Looking for the right ionisation energy among films that contain cadmium

Which of these 11 films that contain cadmium has an ionisation energy of 4.477 eV, within 0.060 eV? We find out by calculating ionisation energy for one candidate after another with PBE in VASP 6.6.1.

From earlier calculations we already know the band gap for every candidate. The table lists them.

| candidate | crystal structure | film | band gap (eV) |
|---|---|---|---|
| ZnCdSe2(11-20) | R3m | 6.3 Å | 1.6 |
| MgZnCdO3(11-20) | P3m1 | 7.9 Å | 0.9 |
| V2Cd2O7(110) | C2/m | 16.6 Å | 2.5 |
| CdSnTe2(11-20) | R-3m | 4.5 Å | 0.8 |
| Cd2Si2BiAs3(11-20) | – | 8 Å, Bi at the surface | 0.2 |
| Cd5SeS4(11-20) | R3m | 8.5 Å | 1.6 |
| Cd5Te4Se(11-20) | R3m | 6.9 Å | 1.4 |
| Cd3SeS2(11-20) | P3m1 | 6.4 Å | 1.6 |
| CdSb(001) | Pbca | 8.7 Å | 0.7 |
| MgZn3Cd2O6(100) | C2 | 10.1 Å | 1.0 |
| MgCd2O3(11-20) | P3m1 | 3.5 Å | 1.7 |

Looking at earlier results for films that contain cadmium, we see that a larger band gap usually comes with a higher ionisation energy. That tells us where to look.

We start with ZnCdSe2(11-20), and its ionisation energy comes out at 5.681 eV. Too high. Next is CdSb(001), whose band gap is smaller at 0.7 eV, and it gives 4.457 eV. This one meets the target of 4.477 eV within the tolerance, which makes it the crystal we were after.